Using VASP 6.6.1 with LDA, we search for the strain along [100] under uniaxial stress at which NiPt7Si6Ge2 (Pm) reaches a mean nearest-neighbour distance of 2.3954 Å, within 0.0009 Å. Calculations are available only at the following settings: -1.6, -0.8, 0, +0.8 and +1.6 %.

The first run, at 0 %, gives 2.3875 Å. The value so far is too low. Since stretching a crystal usually moves its atoms apart, the next setting should lie on the side this indicates, so we try +1.6 %. It gives 2.3952 Å. So the answer is +1.6 %, where the value is 2.3952 Å. The search needed two runs.